At which pressure does the maximum zone-centre phonon frequency without LO shift of MgSe (wurtzite) reach 299 cm⁻¹, within 2 cm⁻¹? Calculations with PBEsol in VASP are used to find out. For this, the options are 0, 1.5, 3, 4.5 and 6 GPa, with nothing outside that list.

The first run, at 0 GPa, gives 289 cm⁻¹. Run one used an extreme setting, and its value was too low. That leaves settings on one side only, and 1.5 GPa comes next, giving 300 cm⁻¹. Close enough to 299 cm⁻¹, so no further runs are needed. An interpolation between the runs puts the exact value of 299 cm⁻¹ at about 1.36 GPa.